We ask at which strain along [010] under uniaxial stress the minimum direct gap of Mg3Zn5Se4S4 (Pm) reaches 1.767 eV, within 0.004 eV. We answer this with PBEsol calculations in VASP. Calculations are available only at -1.5, -0.75, 0, +0.75 and +1.5 %.

At 0 %, the first calculation yields 1.791 eV. This is above the target. We probe a second setting, +1.5 %, to find the trend. The result is 1.826 eV. A linear estimate places the target near -1.03 %. The closest available setting is -0.75 %. The run gives 1.768 eV. This is within the tolerance, so no further run is needed.